## Searching crystals that contain platinum for a target volume per atom

The aim is to find, among 12 crystals that contain platinum, one with a volume per atom of 10.967 Å³ (tolerance 0.300 Å³). Candidates are calculated one by one using PBEsol in VASP 6.6.1. Each candidate's mean atomic mass, known in advance, is as follows.

| candidate | mean atomic mass (u) |
|---|---|
| TaPt (CsCl type) | 188 |
| NiPt4Mo2Si5 (Pm) | 98 |
| Cu5Pt (P4/mmm) | 85 |
| NbPtRu2 (Heusler) | 123 |
| Co2CuPtO4 (P2/c) | 55 |
| Zr2CuPt (P4/mmm) | 110 |
| Pt4TeSe7 (Cm) | 122 |
| MnCo2Ni4PtB8 (Cm) | 43 |
| Ti2TaPtSi4 (Pmmm) | 73 |
| Mn3Cu2PtSb3 (P3m1) | 95 |
| FePt2Mo (Pmmm) | 135 |
| Al6Cu2Pt (P-3m1) | 54 |

Among crystals that contain platinum, a higher mean atomic mass has mostly gone with a larger volume per atom in earlier results. The search used this as a guide.

NbPtRu2 is calculated first and gives 14.877 Å³.

As the result exceeds the target, the next candidate has a lower mean atomic mass. Ti2TaPtSi4 (73 u) yields 14.502 Å³.

To bring the value down, a candidate with a lower mean atomic mass is needed. MnCo2Ni4PtB8, whose mean atomic mass is 43 u, gives 8.131 Å³.

Taking the last two results as points on a straight line places the target at a mean atomic mass near 56 u. With 55 u, Co2CuPtO4 is the nearest remaining candidate. It gives 9.887 Å³.

The search was closed at this point. Its rule, together with the values found so far, narrows the mean atomic mass of the crystal sought to between 55 u and 73 u. None of the candidates still untried lies within that range, and the closest result remains Co2CuPtO4's, at 9.887 Å³.